Calculations with PBE, performed in VASP, are used to find the biaxial strain in the (0001) plane that brings the density of NbAl10W (P312) to 4.818 g/cm³ within 0.010 g/cm³. Only the settings -1.5, -0.75, 0, +0.75 and +1.5 % could be sampled in the runs.

At 0 %, a value of 4.760 g/cm³ is obtained.

Because stretching a crystal usually lowers its density, and the current value is too low, the search was moved to -0.75 %. There, 4.815 g/cm³ was obtained.

This result meets the target within the tolerance. The search was accordingly concluded, two runs having been made in all.